### Finding the strain along [100] under uniaxial stress at which NbOsO4 (Cmmm) reaches a target volume per atom

The volume per atom of NbOsO4 (Cmmm) is to reach 11.357 Å³, within 0.007 Å³, by a suitable choice of strain along [100] under uniaxial stress. Calculations with r2SCAN in VASP find it. Runs are possible only at -1, 0, +1 and +2 %.

We begin at 0 % and obtain 11.375 Å³.
The value is too high. We know that stretching a crystal usually gives it more volume, so -1 % is the setting to try, and it yields 11.340 Å³.
The target 11.357 Å³ falls between the results for the adjacent settings -1 % and 0 %, and neither lies within the tolerance. The closest result is 11.340 Å³, for -1 %. A linear estimate gives about -0.5 %.